Which of 11 crystals that contain zirconium has a formation energy of -1.1204 eV/atom, to within 0.1000 eV/atom? We calculate the formation energy for one candidate at a time, using MACE-MPA-0 in MACE 0.3.16. Before we begin, it helps to look at the mean nearest-neighbour distance of each candidate, known from earlier calculations.

| candidate | structure | mean nearest-neighbour distance (Å) |
|---|---|---|
| ZrRu2Mo | P4/mmm | 2.7438 |
| NaZr2BiO6 | C2/m | 2.0922 |
| ZrTiSe3S | Amm2 | 2.5249 |
| ZrHf3O8 | Pm-3m | 2.2027 |
| ZrSeS | I2_12_12_1 | 2.4698 |
| Ba2ZrRuO6 | C2/m | 2.2045 |
| NaYZr2O6 | Amm2 | 2.1011 |
| Zr2Nb3N5 | R-3m | 2.2468 |
| Zr5Bi3P | P6_3/mcm | 2.8560 |
| K2ZrAlBO6 | R3m | 1.8331 |
| Zr4CoNi3Si4 | Pm | 2.4872 |

In earlier results for crystals that contain zirconium, the mean nearest-neighbour distance and the formation energy mostly rise together, with a larger mean nearest-neighbour distance going with a higher formation energy. This tells us which candidate to pick.

1. The search starts with ZrHf3O8, for which we obtain -3.6066 eV/atom.
2. Since the value is too low, we look for a larger mean nearest-neighbour distance. Zr5Bi3P has 2.8560 Å, and its result is -0.6568 eV/atom.
3. A straight line through the last two results puts the target at a mean nearest-neighbour distance of about 2.7533 Å. Of the crystals left, ZrRu2Mo comes nearest, with 2.7438 Å, and it gives -0.1230 eV/atom.
4. Against the rule of thumb, ZrRu2Mo takes us further from the target. This shows that mean nearest-neighbour distance is not the only thing that matters, but we continue. Since the value is too high, we look for a smaller mean nearest-neighbour distance. Zr4CoNi3Si4 has 2.4872 Å, and its result is -0.8995 eV/atom.
5. Using a linear estimate from the last two results, the target should lie at a mean nearest-neighbour distance of about 2.4142 Å. The nearest candidate left is ZrSeS, at 2.4698 Å, which gives -1.1251 eV/atom.

This is within the tolerance, so this crystal is the one we were looking for.